Calculations with r2SCAN in VASP 6.6.1 are used to determine the share of Cu replaced by Au at which AlCu (NiAs type) has a lattice parameter a of 2.7462 Å, to within 0.0020 Å. It should be kept in mind that the calculations were restricted to 0, 5.56, 12.5 and 25 %.

The search opens with a run at 5.56 %, which gives 2.7539 Å.

This is too high, and a single run does not show which way to go, so a second run is made at 0 %. It gives 2.7420 Å.

Between the adjacent settings 0 % and 5.56 %, the results enclose the target of 2.7462 Å, but each lies outside the tolerance, so no setting qualifies. The closest result, 2.7420 Å, comes from 0 %. A linear estimate puts the crossing at about 2.0 %.